## Finding a crystal with a set minimum direct gap among crystals that contain mercury

This part of the report searches 11 crystals that contain mercury for one with a minimum direct gap of 1.205 eV, within 0.030 eV, and the minimum direct gap of each candidate is calculated in turn with revPBE in GPAW 26.7.0. The geometries were not relaxed as part of these calculations, but had been relaxed beforehand with PBEsol.

For each candidate, the mean atomic mass is already known, as shown in the table below.

\begin{tabular}{lr}
\hline
candidate & mean atomic mass (u) \\
\hline
HgPbS2 (R-3m) & 117.98 \\
ZnHgS2 (P3m1) & 82.52 \\
Zn2HgS3 (I-4m2) & 71.25 \\
Zn2HgTe3 (I-4m2) & 119.02 \\
Mg2HgTe2Se (P3m1) & 97.23 \\
MgZn2HgS4 (P3m1) & 60.49 \\
ZnHg2Te3 (C2) & 141.56 \\
MgZnHgS3 (P3m1) & 64.41 \\
Cd2HgTe3 (I-4m2) & 134.70 \\
Mg2HgTe3 (I-4m2) & 105.33 \\
LiHgPO4 (Pnma) & 43.21 \\
\hline
\end{tabular}

Previous results for crystals that contain mercury reveal a tendency for a higher mean atomic mass to accompany a smaller minimum direct gap, and the candidates were chosen with this in mind.

The first candidate is LiHgPO4, whose minimum direct gap comes out as 1.857 eV.

The value is above the target, so the search moves to a candidate with a higher mean atomic mass. This is Mg2HgTe2Se, whose mean atomic mass is 97.23 u, and it gives 0.508 eV.

According to a straight line through the last two results, a mean atomic mass of about 69.32 u should meet the target. The closest of the remaining crystals is Zn2HgS3, with 71.25 u, which gives 1.135 eV.

A straight line through the last two results puts the target at a mean atomic mass of about 68.35 u. Of the remaining candidates, MgZnHgS3 comes closest with 64.41 u, and it gives 1.046 eV.

This does not fit the rule of thumb, since the result for MgZnHgS3 is further from the target, which means that more than the mean atomic mass is involved, and the search continues. Since the result is too low, I chose a crystal with a lower mean atomic mass next, namely MgZn2HgS4 (60.49 u), and it gives 1.219 eV.

As this falls within the allowed deviation from 1.205 eV, this crystal is the one that was sought, and the search stopped here.